### Locating the strain along [1-100] under uniaxial stress at which SiC (P3m1) reaches a target band gap

For SiC (P3m1), we vary the strain along [1-100] under uniaxial stress until the band gap matches 2.299 eV within 0.010 eV. All runs use r2SCAN in VASP. The available settings are limited to 0, +1.2, +2.4 and +3.6 %.

We start at 0 % and obtain 2.382 eV. The result at the extreme setting exceeds the target, which leaves settings on a single side. Of these, +2.4 % is the next to run, and it returns 2.212 eV. A straight line through the last two runs reaches the target at about +1.2 %. The nearest available setting is +1.2 %, which gives 2.299 eV. The search therefore ends after three runs, since the result falls within the tolerance.